The question is which of 9 crystals with the rock-salt structure has a Young's modulus of 787.36 GPa, within 20.00 GPa. I calculate the Young's modulus with WC in SIESTA, one candidate at a time. From earlier calculations I already have the volume per atom of every candidate. They are listed here.

| candidate | volume per atom (Å³) |
|---|---|
| NiO | 8.873 |
| BN | 5.358 |
| CdTe | 26.718 |
| HfC | 12.274 |
| NbN | 10.638 |
| CdSe | 22.229 |
| CdS | 19.637 |
| SiC | 8.351 |
| PbTe | 33.837 |

Earlier results for crystals with the rock-salt structure show that those with a larger volume per atom mostly have a lower Young's modulus. This relation guides the choice among the candidates.

The first calculation, for HfC, gives a Young's modulus of 460.79 GPa.

The value lies below the target, which points to a smaller volume per atom. The next candidate is SiC, with 8.351 Å³, and it yields 493.15 GPa.

Since the result is below the target, I picked a crystal with a smaller volume per atom: BN, at 5.358 Å³. It gives 796.64 GPa.

The result meets the target value 787.36 GPa, so this is the crystal I was looking for.